**Selecting by mean nearest-neighbour distance among crystals that contain strontium**

In this section I look among 11 crystals that contain strontium for one whose mean nearest-neighbour distance is 2.2118 Å, to within 0.0200 Å. Each candidate was calculated in turn with AM05, using VASP 6.6.1. The candidates and their known mean atomic masses are as follows.

```
candidate	mean atomic mass (u)
Sr2TaInO6 (Fm-3m)	56.70
Ba2SrCaNb2O9 (P-3m1)	48.81
SrZrAl2O6 (P4/mmm)	32.88
Sr2H2BrCl (P4mm)	48.77
SrCaO2 (P4/mmm)	39.92
Sr2HfSnO6 (I4/m)	56.84
Sr2ZrSnO6 (P4/mmm)	48.12
Sr2ZrTiO6 (P4mm)	41.03
SrRuO3 (cubic perovskite)	47.34
SrTiO3 (P4mm)	36.70
SrHfO3 (cubic perovskite)	62.82
```

In earlier results for crystals that contain strontium, the mean atomic mass and the mean nearest-neighbour distance have mostly risen together, a higher mean atomic mass going with a larger mean nearest-neighbour distance. I follow this trend in picking the next candidate.

A first calculation, for SrRuO3, gives 2.1180 Å.

As the value is too low, I went on to Ba2SrCaNb2O9, whose mean atomic mass of 48.81 u is higher. The calculation gives 2.1554 Å.

Too low. The next choice is therefore Sr2TaInO6, with a higher mean atomic mass of 56.70 u. Its result is 2.1697 Å.

This is too low, so I turned to a crystal with a higher mean atomic mass: Sr2HfSnO6, whose mean atomic mass is 56.84 u. It gives 2.1670 Å.

Contrary to expectation, Sr2HfSnO6 moves the result away from the target. The mean atomic mass is thus only a partial guide, but I keep to the search. Since the value falls short of the target, the next candidate should have a higher mean atomic mass. I chose SrHfO3 (62.82 u) and obtained 2.2195 Å.

This crystal is the one sought, and five runs were enough to find it.